Search among crystals that contain titanium for a target density

The task is to find which of 12 crystals that contain titanium has a density of 4.85 g/cm³, to within 0.20 g/cm³. The density is calculated for one candidate at a time with r2SCAN in VASP.

The candidates and their known mean atomic masses are listed below.

| candidate | structure | mean atomic mass (u) |
|---|---|---|
| Ti3V2C2N3 | R3m | 31.15 |
| TiSi2GeO8 | P3m1 | 25.39 |
| Ti4Al3Ga | Cmmm | 42.77 |
| Ti2TaNbSi4 | Pmm2 | 60.24 |
| ZrTiGe2O6 | I4mm | 38.03 |
| LaTi2O6 | I-42m | 36.74 |
| ZrTiSn2O6 | P4mm | 47.25 |
| Ti3V2N5 | R-3m | 31.55 |
| TiSe | WC type | 63.42 |
| Ti3Pt | Pm-3n | 84.67 |
| HfTiSnN3 | I4mm | 64.51 |
| HfTiV2O8 | P1 | 38.02 |

Among crystals that contain titanium, a higher mean atomic mass has generally gone with a higher density in earlier results, and the search is steered accordingly.

Starting with HfTiV2O8, the density comes out at 6.02 g/cm³. Being too high, this points towards a lower mean atomic mass. The candidate TiSi2GeO8, with a mean atomic mass of 25.39 u, gives 2.16 g/cm³. The last two results, joined by a straight line, point to a mean atomic mass of about 34.19 u. LaTi2O6, with 36.74 u, is the closest remaining candidate and gives 4.77 g/cm³. This crystal fits the target, and the search stops here.